Finding a crystal with a chosen minimum direct gap among crystals of four elements

Using PBE+D3 in CP2K, we work through 11 crystals of four elements, one at a time, in search of a minimum direct gap of 2.67 eV within 0.10 eV. The table below collects the formation energy of every candidate from earlier calculations.

```json
[
  {"candidate": "BaSn2PbO6 (I-42m)", "formation energy (eV/atom)": -1.7237},
  {"candidate": "Zn4SiSnO8 (F-43m)", "formation energy (eV/atom)": -1.6526},
  {"candidate": "AlGaIn2O6 (P-6m2)", "formation energy (eV/atom)": -2.0200},
  {"candidate": "ZnCdSn2O6 (R3)", "formation energy (eV/atom)": -1.3987},
  {"candidate": "Bi6Te4Se3S2 (Cm)", "formation energy (eV/atom)": -0.2983},
  {"candidate": "Zn2Hg2SeS3 (P3m1)", "formation energy (eV/atom)": -0.4994},
  {"candidate": "Mg4SiSnO8 (F-43m)", "formation energy (eV/atom)": -2.4569},
  {"candidate": "Cd7HgTe2Se6 (Amm2)", "formation energy (eV/atom)": -0.4996},
  {"candidate": "NaTlSb2Se4 (C2/m)", "formation energy (eV/atom)": -0.5462},
  {"candidate": "KNaAgI3 (Pmm2)", "formation energy (eV/atom)": -1.1874},
  {"candidate": "Al2GaP2N (I-4m2)", "formation energy (eV/atom)": -0.6359}
]
```

Earlier results establish a rule that holds for crystals of four elements: as the formation energy rises, the minimum direct gap mostly falls. This rule steers the search.

We calculate Al2GaP2N first and obtain 0.38 eV.

We continue with Mg4SiSnO8, whose formation energy is lower at -2.4569 eV/atom, because the last result is too low. This yields 3.13 eV.

A straight line through the last two results puts the target at a formation energy of about -2.1523 eV/atom. Of the remaining candidates, AlGaIn2O6 comes closest, with -2.0200 eV/atom, and gives 1.91 eV.

After three runs, the search ends without a match. The results so far and the rule that guides the search place the wanted crystal at a formation energy between -2.4569 eV/atom and -2.0200 eV/atom, yet none of the untried candidates falls in this range. The closest result is that of Mg4SiSnO8, at 3.13 eV.